For ZnGeN2 (Pna2_1), the aim is a volume per atom of 11.9 Å³, within 0.1 Å³. The biaxial strain in the (001) plane is varied, and each setting is calculated with LDA in SIESTA. No settings other than 0, +1.5, +3 and +4.5 % can be run.

At 0 %, the first calculation gives 11.1 Å³.

Because stretching a crystal usually gives it more volume, the search can respond to a value that is too low in a definite way. It continues with +1.5 %. That run gives 11.4 Å³.

A linear estimate from the last two results points to about +4.0 %. The closest setting that can be used is +4.5 %. It yields 11.9 Å³.

With this value the target is reached within the tolerance. The search is complete.